What thickness of a hydrogen-capped film with (10-10) faces gives SiSn (P-3m1) the minimum direct gap we want?

The aim is to find the thickness of a hydrogen-capped film with (10-10) faces that gives SiSn (P-3m1) a minimum direct gap of 0.749 eV, within 0.050 eV. This is worked out with a series of calculations using PBEsol in GPAW 26.7.0. Runs are possible at 3.7, 7.3, 11 and 14.7 Å, and at no other settings.

The first run, at 7.3 Å, gives 0.960 eV. That lies above the target. To see which way to go, a second run is made at 14.7 Å, and it gives 0.587 eV. With the target caught between 7.3 Å and 14.7 Å, 11 Å is the natural next step. It gives 0.716 eV. This meets the target of 0.749 eV within the tolerance, so no further runs are needed. In all, the search took three runs.